The question is which of 9 zinc-doped crystals that contain tungsten has a change in volume per atom of -0.37 %, within 0.05 %. The change in volume per atom is calculated with PBEsol in the unnamed code, one candidate at a time.

Earlier calculations give the distance to the site's neighbours of each candidate, listed in the table below.

| candidate | crystal structure | defect | mean distance to neighbours (Å) |
|---|---|---|---|
| Co3W | P6_3/mmc | Zn-doped, cell of 24 atoms | 2.543 |
| W5Si6Ge4 | Cm | Zn-doped, cell of 30 atoms | 2.651 |
| Ta2NbAl12W | Pmmm | Zn-doped, cell of 32 atoms | 2.792 |
| VAl2Fe4W | P4/mmm | Zn-doped, cell of 32 atoms | 2.535 |
| WSi2 | I4/mmm | Zn-doped, cell of 27 atoms | 2.651 |
| W2MoSi4Ge2 | Cm | Zn-doped, cell of 27 atoms | 2.647 |
| W | bcc | Zn-doped, cell of 32 atoms | 2.750 |
| Ti3WSi2Ge2 | Pm | Zn-doped, cell of 32 atoms | 2.752 |
| WN | WC type | Zn-doped, cell of 36 atoms | 2.236 |

Among zinc-doped crystals that contain tungsten, a larger distance to the site's neighbours mostly goes with a smaller change in volume per atom, according to earlier results. The search uses this trend to pick the next candidate. For Zn-doped W5Si6Ge4, the first candidate, the result is -0.12 %. Since the result exceeds the target, the next choice is Zn-doped W, whose distance to the site's neighbours of 2.750 Å is larger. It yields -0.35 %. This is the crystal that matches -0.37 %, found after two runs.